### Finding the thickness of a film with (0001) faces that gives SiO2 (P3_221) a chosen minimum direct gap

The aim is to find the thickness of a film with (0001) faces at which SiO2 (P3_221) has a minimum direct gap of 3.78 eV, to within 0.01 eV. Each trial setting is calculated with PBEsol+D3(BJ) using GPAW 26.7.0. The crystal structures used here had been relaxed beforehand with PBEsol. Runs are available at 5.5, 9.1, 12.7 and 16.4 Å and at no other settings.

The search opens with a run at 16.4 Å, which gives 4.01 eV.

With the first run at a limit of the range and its value too high, the remaining choices all lie on one side. The run at 12.7 Å yields 3.98 eV.

The change was in the right direction but too small. Going further, to 9.1 Å, gives 3.91 eV.

The result moved the right way but is still short of the target, so we go on to 5.5 Å, which gives 3.78 eV.

This is within the tolerance, so the search is complete.

For reference, the runs are listed below in the order in which they were made.

```
thickness (Å),minimum direct gap (eV)
16.4,4.01
12.7,3.98
9.1,3.91
5.5,3.78
```